Search for the biaxial strain in its plane that brings the film height of WSe2 (single layer) to 3.27 Å, within 0.01 Å. The values are calculated with SevenNet-l3i5 in SevenNet 0.13.0. Runs can be made only at 0, +1, +2 and +4 %. Settings in between cannot be run.

The first run is at +2 %. It gives 3.31 Å.

Too high. A single run cannot tell which way to go. The next run is at 0 %: 3.36 Å.

By a linear estimate the target lies near +3.6 %. The nearest setting available is +4 %. Result: 3.27 Å.

The tolerance is met. The search stops here.